Target: a transverse speed of sound of 2.945 km/s, within 0.050 km/s. Candidates: 10 crystals that contain sulfur. Method: PET-OMat-S in UPET 0.3.1, one candidate per run. Known mean atomic masses of the candidates:

```
candidate           mean atomic mass (u)
Zn3Ga3Sb2AsS3 (Cm)                  68.3
MgS (wurtzite)                      28.2
Cd4Te3S (Pm-3m)                    108.1
Cd2HgSeS2 (P3m1)                    94.8
SrAg2S2 (P-3m1)                     73.5
Cd4TeSeS2 (Cm)                      90.0
Mn2SeS (P3m1)                       55.2
Ge3PbTe2SeS (Pm)                    98.9
NiCu3Se2S2 (Cmm2)                   58.9
Sc3MnS4 (Pm-3m)                     39.8
```

Within crystals that contain sulfur, earlier results indicate that the transverse speed of sound is mostly lower where the mean atomic mass is higher. This guides which candidate comes next.

The search starts with NiCu3Se2S2, which gives 1.736 km/s. This is too low, so the next candidate has a lower mean atomic mass: MgS, at 28.2 u. It gives 2.957 km/s. With this result, the crystal sought is found after two runs.